### Screening films that contain titanium for a chosen density of states near the Fermi level

Here 12 films that contain titanium are screened for a density of states near the Fermi level of 0.750 states/eV per atom, with a tolerance of 0.020 states/eV per atom, by calculating one candidate after the other with PBEsol in VASP 6.6.1. The candidates and their mean nearest-neighbour distances, as obtained in earlier calculations, are as follows:

```
candidate         crystal structure                     film  mean nearest-neighbour distance (Å)
Ti2Ta2Nb2C3(001)               C2/m                   14.5 Å                                2.121
TiWSi(001)                        –    7 Å, W at the surface                                2.559
TiTaAl4(010)                   Amm2                    5.9 Å                                2.739
TiNbO4(010)                    Cmmm                   10.1 Å                                1.931
ZrTiN2(110)                  P4/mmm                    6.6 Å                                2.135
Ti7Te2S5(11-20)                   –  11 Å, Te at the surface                                2.469
Zr2Ti11(0001)                     –  12 Å, Zr at the surface                                2.684
Ti2CrN3(001)                   Immm                   17.5 Å                                2.035
HfTiN2(110)                  P4/mmm                    6.6 Å                                2.118
TiNiSi4(101)                 P4/mmm                   12.6 Å                                2.364
Ti3AlGaGe(100)                    –   8 Å, Ge at the surface                                2.751
ScTi2N3(010)                   Immm                    6.4 Å                                2.079
```

The choice of candidates is guided by earlier results for films that contain titanium, in which a larger mean nearest-neighbour distance has mostly gone together with a higher density of states near the Fermi level. For the first candidate, HfTiN2(110), the calculated density of states near the Fermi level is 0.411 states/eV per atom. The result is too low, so a crystal whose mean nearest-neighbour distance is larger comes next. That is Zr2Ti11(0001) (2.684 Å), which gives 0.901 states/eV per atom. The last two results, joined by a straight line, suggest a mean nearest-neighbour distance of about 2.510 Å. That makes Ti7Te2S5(11-20) the next choice, with 2.469 Å, and it returns 0.747 states/eV per atom. This is the crystal we were looking for, so the search stops here.